**NbH2 (fluorite): search over volume per atom for a target pressure**

Target for NbH2 (fluorite): a pressure of −5 GPa, within 1 GPa. I change the volume per atom and calculate each setting with r2SCAN in the unnamed code. I can only run the calculations at 7.363, 7.598, 7.753, 7.833, 7.901 and 8.068 Å³.

At 7.598 Å³ the result is 6 GPa. So far the result is too high. I know that a smaller volume means a higher pressure, so the next setting to try was 7.753 Å³. It gave 2 GPa. A straight line through the last two runs reaches the target at about 8.024 Å³. The nearest setting available is 8.068 Å³, which gives −5 GPa. This is within tolerance, so the search ends after three runs.